At which share of Sn replaced by Ge does the lattice parameter c of SiSn (C2/m) reach 13.986 Å, within 0.060 Å? I answer this question with PBE calculations in CP2K. The settings at which I am able to carry out runs are 0, 25, 50, 75 and 100 %.

The first run, at 100 %, gives 13.141 Å. At the extreme setting I started from, the result was too low. With just one direction left open, 75 % is next, and it gives 13.425 Å. A straight line through the last two runs reaches the target at about 26 %. The nearest setting available is 25 %, which gives 13.993 Å. This result lies within the tolerance of the target value, so no further run is needed.